Our question is this: which biaxial strain in the (001) plane brings the band gap of NaLiCu2Se2 (Immm) to 0.939 eV, to within 0.006 eV? To find out, we run calculations with PBE in CP2K 2026.2. Keep in mind that the structures were first relaxed with PBEsol, and only then were the values calculated with another method. Only the settings -2, -1, 0, +1 and +2 % can be used for the runs, so we have to pick from this list.

For a start, we try 0 %, which gives 0.868 eV. The result is too low, but a single run does not show which way to move. A second run at -2 % gives 0.813 eV. A linear estimate based on the last two runs points to about +2.6 %. At +2 %, the nearest available setting, the result is 0.935 eV. This result is within the tolerance, and we are done after three runs.

The table below lists every run described above, in the order in which it was made.

```
strain (%)  band gap (eV)
0                   0.868
-2                  0.813
2                   0.935
```